Goal: among 16 crystals of space group P-3m1, a crystal with a volume per atom of 20.8 Å³ (within 0.8 Å³). Each candidate was run singly with PBE in the unnamed plane-wave code. The mean atomic mass of each candidate was already known:

| candidate | mean atomic mass (u) |
|---|---|
| MnCo2N2 | 40 |
| Al3BSb2 | 56 |
| Pd2PtSe6 | 98 |
| BeSn2 | 82 |
| SbSe5 | 86 |
| TiAl3Ni2 | 41 |
| ZrAl5N6 | 26 |
| NbMo3Te8 | 117 |
| Nb2As3 | 82 |
| Sb | 122 |
| As2F3 | 41 |
| Be5Te2 | 43 |
| Cu2BO3 | 31 |
| Ga2O | 52 |
| Li2AlO2 | 15 |
| AlIn5N6 | 57 |

The next candidate was chosen using earlier results for crystals of space group P-3m1, in which a higher mean atomic mass mostly came with a larger volume per atom.

1. The first crystal calculated was Sb, with a result of 38.0 Å³.
2. Above target, so the search went to Ga2O, whose mean atomic mass of 52 u is lower. Result: 17.8 Å³.
3. A straight line through the last two results put the target at a mean atomic mass of about 62 u. Of those left, AlIn5N6 came nearest (57 u) and gave 12.2 Å³.
4. The result for AlIn5N6 moved away from the target, against the rule of thumb, so the mean atomic mass was not all that counted. The search went on. Result too low. Moved to a higher mean atomic mass with SbSe5 (86 u): 28.1 Å³.
5. Since the value was too high, the next candidate needed a lower mean atomic mass. BeSn2, at 82 u, was run and gave 21.5 Å³.

The value fell within the tolerance, so the search ended with this crystal.